Density of MgO (rock salt) as a function of biaxial strain in the (001) plane

Target: a density of 3.461 g/cm³ for MgO (rock salt), within 0.006 g/cm³. Setting varied: biaxial strain in the (001) plane. Method: PBE in VASP. Keep in mind that the calculations are available at -0.8, 0, +0.8 and +1.6 % and at no other settings.

The first run, at 0 %, gives 3.495 g/cm³. The current value is too high, and stretching a crystal usually lowers its density. This points to +1.6 % as the next setting. The run gives 3.420 g/cm³. A straight line through the last two runs reaches the target at about +0.73 %. The nearest available setting is +0.8 %, which gives 3.458 g/cm³. This falls inside the tolerance, so no further runs are needed. In total the search took three runs.